# Finding a crystal of the desired Young's modulus among crystals that contain copper

Calculations with PET-OMat-S in UPET were made one candidate at a time to find which of 10 crystals that contain copper had a Young's modulus of 50.3 GPa, with a tolerance of 2.0 GPa.

Values of the volume per atom, known for each candidate from earlier work, are given in the table below.

| candidate | volume per atom (Å³) |
|---|---|
| NbCu3Se4 (I-42m) | 22.27 |
| CuO (P4_2/mmc) | 11.08 |
| FeCuSn2O6 (R3) | 11.95 |
| Al3InCu2Au2Te8 (C2) | 30.22 |
| InTlCu2Se2S2 (C2) | 24.10 |
| InTlCu2Se4 (P222_1) | 25.96 |
| CuPdSn (I4/mmm) | 17.14 |
| BeCu2SnSe4 (Aem2) | 22.30 |
| MgCuSb (half-Heusler) | 20.18 |
| Al8CoCu2Ru (I4/mmm) | 16.17 |

Earlier results for crystals that contain copper had shown that those with a larger volume per atom mostly had a lower Young's modulus, and this guided the choice.

The search began with MgCuSb, which gave 91.6 GPa. This was too high, so a crystal with a larger volume per atom was taken next: InTlCu2Se4, whose volume per atom was 25.96 Å³. It gave 51.2 GPa. The crystal examined last was accordingly the one being looked for.